Finding the biaxial strain in the (001) plane that gives Pb2SeS (P4/mmm) a chosen strain normal to the plane

Calculations with r2SCAN in VASP 6.6.1 are used to find the biaxial strain in the (001) plane at which Pb2SeS (P4/mmm) has a strain normal to the plane of -0.348 %, to within 0.040 %. The choice is limited to -1.5, -0.75, +0.75 and +1.5 %, because runs were possible only at these settings.

Starting at -0.75 % gives a value of 0.178 %.

Up to this point the value was too high. It is known that a crystal that is stretched in a plane usually gets thinner across it, so the search moved to +1.5 % and obtained -0.360 %.

This is within the tolerance, so the search ended after two runs.